**The band gap across crystals that contain oxygen and the crystal closest to a target**

The task: find, among 10 crystals that contain oxygen, a crystal whose band gap is 9.91 eV within 0.20 eV. We run QSGW in VASP, one candidate at a time. The atoms sit where a prior HSE06 relaxation put them.

This table gives the known mean atomic mass for every candidate.

```
candidate                  mean atomic mass (u)
GeSiO3 (cubic perovskite)                    30
CaZrAl2O6 (R32)                              28
PbTiO3 (P4mm)                                61
CdSiO3 (R-3)                                 38
CuScO2 (R-3m)                                35
HfSiO4 (F-43m)                               45
BaHfAl2O6 (R32)                              47
SiGeO4 (I-4)                                 27
Ti2SnPbO6 (I4mm)                             52
NaTaO3 (R3c)                                 50
```

Among crystals that contain oxygen, a higher mean atomic mass has mostly gone with a smaller band gap in earlier results. That guides which candidate we try. The first candidate is GeSiO3, and its band gap comes out as 4.00 eV. The result falls short, so we pick SiGeO4, whose mean atomic mass is lower at 27 u. We get 9.77 eV. So this crystal is the one we were looking for.